To find which of 9 crystals that contain niobium has a longitudinal speed of sound of 7.49 km/s within 0.08 km/s, I calculated the longitudinal speed of sound for one candidate at a time with PBEsol in VASP 6.6.1.

Earlier calculations give the following mean nearest-neighbour distances for the candidates:

```
candidate   structure  mean nearest-neighbour distance (Å)
TiNbAl2Ru4     P4/mmm                                 2.63
NbNi3          I4/mmm                                 2.54
NbPdSi           Pnma                                 2.50
HfNbGe2        P4/mmm                                 2.64
Hf2NbC2N         I4mm                                 2.24
TaNbRu2        P4/mmm                                 2.70
TaNbC2           R-3m                                 2.22
ZrNb2CN2         Immm                                 2.22
NbAl6Mo          Cmmm                                 2.68
```

A rule of thumb from earlier work on crystals that contain niobium: where the mean nearest-neighbour distance is larger, the longitudinal speed of sound is mostly lower. This guides the choice here. For TaNbRu2, the first one tried, the longitudinal speed of sound is 5.43 km/s. We are below the target, so I chose Hf2NbC2N, which has a smaller mean nearest-neighbour distance (2.24 Å). The calculation gives 6.86 km/s. That is too low, so the next candidate should have a smaller mean nearest-neighbour distance: TaNbC2, with 2.22 Å. It gives 7.51 km/s. So this crystal is the one, found after three runs.